Tuning the minimum direct gap of HfTi3O8 (C222) by biaxial strain in the (100) plane

Goal: find the biaxial strain in the (100) plane that brings the minimum direct gap of HfTi3O8 (C222) to 2.24 eV within 0.01 eV, using PBE calculations in CP2K 2026.2. I did not relax the structures in this step. They had been relaxed with PBEsol beforehand. For this check, calculations are possible at -3, -1.5, 0, +1.5 and +3 % only, and I cannot add intermediate settings.

The first run, at -3 %, gives 2.12 eV.

I began at one end of the available settings. The value was too low, so the only settings left to try were on one side, and I continued with 0 %. It gave 2.24 eV. This value is acceptable, and I stopped the search.